Identification of a crystal with a specified effective electron mass among crystals that contain indium

Which of 9 crystals that contain indium has an effective electron mass of 0.12 mₑ, within 0.01 mₑ? Candidates were calculated one at a time using LDA in VASP 6.6.1. All calculations used structures previously relaxed at the PBE+D3(BJ) level.

Values of minimum direct gap for all candidates, taken from previous calculations, were as follows.

```
candidate,structure,minimum direct gap (eV)
In2SeS,P-6m2,0.33
ScInSe3,P3m1,0.83
In2Se2S,Cm,0.55
InS,P6_3mc,0.54
In2NCl,Pmn2_1,1.13
In2SeS,P-3m1,0.34
InSe,C2/m,0.89
InBrO,Pmmn,1.99
GaInSeS,P-6m2,0.41
```

The choice was guided by earlier results for crystals that contain indium, among which a larger minimum direct gap mostly went with a larger effective electron mass.

The initial candidate, In2SeS (P-6m2), yielded an effective electron mass of 0.08 mₑ. With the result too low, the search moved to a larger minimum direct gap: InS (0.54 eV), which gave 0.11 mₑ. With 0.11 mₑ, InS was within tolerance, and the search ended after two runs.